The task is to find, among 11 crystals of three elements, one with a density of 5.7 g/cm³ within 0.4 g/cm³. The density is calculated with PW91 in VASP, candidate by candidate. The mean atomic mass of each candidate is already known:

| candidate | structure | mean atomic mass (u) |
|---|---|---|
| WMoC | R3m | 97.3 |
| Ti2Nb3N5 | I4/mmm | 44.4 |
| Al2AsP | Cm | 40.0 |
| ScAlN2 | P-4m2 | 25.0 |
| MgGa2O4 | spinel | 32.5 |
| BaTiO3 | Amm2 | 46.6 |
| Al2AsP | R3m | 40.0 |
| Mn3AlC | Pm-3m | 40.8 |
| WMoGe | R3m | 117.5 |
| HfTiN2 | P4/mmm | 63.6 |
| SiSn2Pb | P-4m2 | 118.2 |

For crystals of three elements, earlier results link a higher mean atomic mass mostly to a higher density. The next candidate is chosen accordingly. We start with MgGa2O4. Its density comes out as 5.0 g/cm³. The result is below the target, so the next candidate has a higher mean atomic mass. Al2AsP (Cm), at 40.0 u, gives 3.0 g/cm³. With Al2AsP (Cm), the value moved away from the target despite the guide, so mean atomic mass does not account for everything. Further candidates follow. Since the value is too low, we pick BaTiO3, whose mean atomic mass is higher at 46.6 u. The result is 5.8 g/cm³. This crystal is therefore the one looked for. Search complete after three runs.